At what share of Ga replaced by Si would the lattice parameter a of CaGa4 (C2/m) reach 6.2943 Å, within 0.0300 Å? Calculations with PBE in VASP were used to find out. Only a fixed set of settings was available for the simulations: 0, 25, 50 and 75 %.

The search began at 25 %, which gave 6.3828 Å. The value was above the target, but one run gave no direction, so the next was made at 50 %, giving 6.4525 Å.

Moving away from the target prompted a turn to 0 %, giving 6.2210 Å. The search ended without a match. Between 0 % and 25 %, adjacent in the list of settings, the result passed through 6.2943 Å, but neither run was close enough. The nearer result belonged to 0 %, at 6.2210 Å. Drawing a straight line between the two suggested the target would be reached at roughly 11 %.